### Selection of crystals that contain tantalum by elastic constant C33

The search seeks, among 8 crystals that contain tantalum, one with an elastic constant C33 of 460 GPa to within 10 GPa, calculating each candidate in turn with PET-OMAD-S in UPET.

The table lists the formation energy of each candidate as obtained in earlier calculations.

```
candidate  structure  formation energy (eV/atom)
TaNb4N5         R-3m                     -1.1697
Ti3Ta2          P3m1                      0.0971
TaN          WC type                     -1.3557
Ta3VMoC5         R3m                     -0.4854
Ta3WSi4C8      I-4m2                      0.2102
TaNbC2         P-4m2                     -0.0138
TaNbP2           P-6                     -0.4337
TaNb2C3       I4/mmm                     -0.6530
```

The choice is guided by earlier results for crystals that contain tantalum, in which the elastic constant C33 is mostly lower where the formation energy is higher.

The first candidate, TaN, gives an elastic constant C33 of 703 GPa.

Too high, so the search turns to a higher formation energy, choosing Ta3VMoC5 (-0.4854 eV/atom), which gives 452 GPa.

This crystal meets the criterion, and the search concludes after two runs.